For TaVN2 (P3m1), a volume per atom of 11.955 Å³ is targeted, with a tolerance of 0.020 Å³. The biaxial strain in the (0001) plane is varied, and each setting is calculated with PBE in VASP 6.6.1. Each calculation must use one of the settings -3, -2, -1 and 0 %. Settings outside this list are not available.

At −3 %, the result is 11.504 Å³.

The value obtained so far was too low. It is known that stretching a crystal usually gives it more volume. The next run therefore used −1 %, on the side this points to. It gave 11.809 Å³.

A linear estimate from the last two results points to about 0.0 %. The run at 0 %, the closest available setting, gives 11.952 Å³.

With this result, the target of 11.955 Å³ is met within the tolerance. The search is complete.